Among 12 films with (11-20) faces, one with a surface energy of 0.79 J/m², within 0.05 J/m², is sought. Each candidate gets its own PBEsol calculation in VASP. From earlier calculations, mean nearest-neighbour distance for each candidate is as follows.

| candidate | crystal structure | film | mean nearest-neighbour distance (Å) |
|---|---|---|---|
| LiGaO2(11-20) | R-3m | 7.3 Å | 1.931 |
| Cd5Te4S(11-20) | R3m | 4.5 Å | 2.658 |
| HgZnTe2(11-20) | R3m | 8.9 Å | 2.645 |
| MgS2(11-20) | R-3m | 7.9 Å | 2.229 |
| GaInBiSb(11-20) | R3m | 9.1 Å | 2.731 |
| HfZnO3(11-20) | R3c | 5.3 Å | 1.945 |
| InNiAg(11-20) | P3m1 | 8.9 Å | 2.631 |
| TaInSe2(11-20) | P-6m2 | 6.8 Å | 2.619 |
| ScTlSe2(11-20) | R-3m | 3.9 Å | 2.698 |
| Cd2TeSe(11-20) | R3m | 8.9 Å | 2.644 |
| GaIn2As2P(11-20) | P3m1 | 6.2 Å | 2.491 |
| PdBi(11-20) | NiAs type | 6.4 Å | 2.756 |

Guide for the choice: in earlier results for films with (11-20) faces, mean nearest-neighbour distance and surface energy mostly move in opposite directions, a larger mean nearest-neighbour distance with a lower surface energy.

The first candidate is Cd5Te4S(11-20). Its surface energy comes out as 0.22 J/m².

That is below the target, so the next candidate should have a smaller mean nearest-neighbour distance: MgS2(11-20), whose mean nearest-neighbour distance is 2.229 Å. It gives 0.63 J/m².

Since the value is too low, HfZnO3(11-20) is tried next for its smaller mean nearest-neighbour distance of 1.945 Å. It gives 1.40 J/m².

Target 0.79 J/m² not reached. The rule behind the search and the results to date point to a mean nearest-neighbour distance between 1.945 Å and 2.229 Å. No untried candidate lies there. The closest result came from MgS2(11-20), with 0.63 J/m².